The target is a band gap of 0.79 eV, with a tolerance of 0.07 eV. The candidates are 11 crystals of space group P4/nmm that contain antimony. The band gap comes from HSE06 calculations in VASP, one crystal at a time. The crystal structures had been relaxed with r2SCAN before these calculations. Known values of mean atomic mass for the candidates:

| candidate | mean atomic mass (u) |
|---|---|
| NaPbSb | 117.3 |
| CaFeSbF | 59.2 |
| RbMgSb | 77.2 |
| KCdSb | 91.1 |
| CsMgSb | 93.0 |
| BaMnSbF | 83.3 |
| In2SbAs | 106.6 |
| NaCdSb | 85.7 |
| NaHgSb | 115.1 |
| KMgSb | 61.7 |
| MnPbSbF | 100.7 |

Earlier results for crystals of space group P4/nmm that contain antimony show that a higher mean atomic mass mostly goes with a smaller band gap. This guides the choice of candidates.

1. The first candidate is KCdSb. Its band gap comes out at 0.43 eV.
2. Too low. BaMnSbF is chosen next for its lower mean atomic mass of 83.3 u. The result is 1.66 eV.
3. The last two points, joined by a straight line, reach the target near a mean atomic mass of 88.8 u. NaCdSb is the nearest candidate left (85.7 u). It gives 0.83 eV.

The search ends with this crystal, after three runs. Its result is within the tolerance.